This search covers 8 films with (110) faces. The target is an ionisation energy of 5.284 eV, within 0.100 eV. r2SCAN calculations in the unnamed code are run for one candidate at a time. The mean nearest-neighbour distance of each candidate is known from earlier calculations. The values are listed below.

```
candidate        crystal structure                   film  mean nearest-neighbour distance (Å)
In2AsP(110)                  I-42d                 12.9 Å                               2.5629
YSc2N3(110)                 I4/mmm                  6.9 Å                               2.2185
ScTaO4(110)                   P2/c                  3.7 Å                               1.9438
Cd2Ge2As3N(110)                  –  8 Å, N at the surface                               2.2102
Ba2Sn3O8(110)                 C2/m                 11.4 Å                               2.1174
Pb2SeS(110)                   P4mm                 18.4 Å                               2.8032
Mg2C(110)             antifluorite                 11.5 Å                               2.2887
SnO2(110)                     Pbcn                  7.3 Å                               1.9985
```

The choice of candidates follows a trend seen in earlier results for films with (110) faces. In these, a larger mean nearest-neighbour distance usually comes with a lower ionisation energy.

First, SnO2(110) is calculated. The result is 7.596 eV.

This is too high. A crystal with a larger mean nearest-neighbour distance is next: In2AsP(110), with 2.5629 Å. It gives 5.249 eV.

This matches the target of 5.284 eV within the tolerance. It is the crystal that was sought.